## Selection among crystals that contain lithium by band gap

The search covers 8 crystals that contain lithium. Its aim is a band gap of 7.35 eV, within 0.20 eV. Each step is one calculation with TASK in VASP. Before these calculations, all structures were relaxed with r2SCAN.

The table gives the known mean atomic mass for every candidate.

| candidate | structure | mean atomic mass (u) |
|---|---|---|
| LiTaO3 | R3c | 47 |
| LiAlO2 | P4_12_12 | 16 |
| LiNbO3 | P4mm | 30 |
| LiInTe2 | P3m1 | 94 |
| Li4SiGeS6 | P1 | 27 |
| LiAlO2 | R-3m | 16 |
| NaLi2Lu3Rh3Sb3 | Imm2 | 103 |
| Li2TaNbO6 | R3 | 38 |

For crystals that contain lithium, the mean atomic mass and the band gap tend to move in opposite directions. A higher mean atomic mass usually means a smaller band gap. The search uses this pattern.

The calculation for LiNbO3 comes first. Its band gap is 2.94 eV.

This is below the target. The next candidate should have a lower mean atomic mass. The choice is LiAlO2 (P4_12_12) (16 u), which gives 7.39 eV.

The crystal matches the target within the tolerance. No further candidates are needed.